**Screening crystals that contain potassium for minimum direct gap**

Problem: find one of 15 crystals that contain potassium with a minimum direct gap of 2.609 eV, allowing 0.100 eV. Calculations use r2SCAN in VASP 6.6.1, one candidate at a time. The table lists the formation energy of every candidate, taken from earlier calculations.

| candidate | formation energy (eV/atom) |
|---|---|
| K2Y2S3O (Pm) | −2.35 |
| KGaSiO4 (P6_3) | −2.58 |
| RbK2Cl3 (Immm) | −2.22 |
| KScHf2O6 (I-42m) | −3.46 |
| KLaZr2O6 (Amm2) | −3.54 |
| K2AuSbCl6 (Fm-3m) | −1.27 |
| K3Bi (Fm-3m) | −0.50 |
| K2PtCl4 (P4/mmm) | −1.57 |
| K2TaNbO6 (R3m) | −2.89 |
| KLaTiO4 (P4/nmm) | −3.31 |
| KTaO2 (P6_3/mmc) | −2.31 |
| KSbS2 (C2/c) | −0.88 |
| KNbS3 (R3m) | −1.18 |
| KYZr2O6 (P4/mmm) | −3.42 |
| K2P4S7 (C2/c) | −0.52 |

In earlier results for crystals that contain potassium, crystals with a higher formation energy mostly have a smaller minimum direct gap. This rule, which applies to crystals that contain potassium, directs the search.

We begin with KTaO2 and obtain 1.508 eV. This is too low, so a crystal with a lower formation energy is tried next: KLaTiO4, whose formation energy is −3.31 eV/atom. It gives 3.037 eV. Drawing a straight line through the last two points gives a target formation energy of about −3.03 eV/atom. The candidate closest to this is K2TaNbO6, with −2.89 eV/atom. It yields 2.567 eV. This is the required crystal. The search took three runs.